## Screening of crystals that contain yttrium for a chosen value of the band gap

Using GPAW 26.7.0 at the r2SCAN level, I search 10 crystals that contain yttrium for a band gap of 1.1 eV, with a tolerance of 0.1 eV, calculating one candidate at a time. I start from the formation energy values of the candidates, known from earlier calculations and collected in the following table.

| candidate | structure | formation energy (eV/atom) |
|---|---|---|
| YNbO4 | Cmmm | -3.31 |
| YSn3 | Cu3Au type | -0.41 |
| Y3H5C | P-62m | -0.34 |
| Y5InN6 | P2/m | -1.63 |
| YTeCl | P6_3mc | -2.02 |
| LaYCu2O4 | P2/m | -2.52 |
| LaYN2 | P4/mmm | -1.65 |
| Y4HfTi2SnO14 | C2/m | -3.50 |
| YC6 | Pm-3m | 2.08 |
| YSc2In2N5 | Cmmm | -1.17 |

In earlier results for crystals that contain yttrium, candidates with a higher formation energy mostly showed a smaller band gap. I choose the next candidate accordingly. I start with YTeCl, whose band gap comes out as 2.0 eV. With the result above the target, I move to YSc2In2N5, whose formation energy of -1.17 eV/atom is higher. The calculation gives 1.0 eV. This crystal matches the target of 1.1 eV within the tolerance, so it is the one I was looking for. The search took two runs.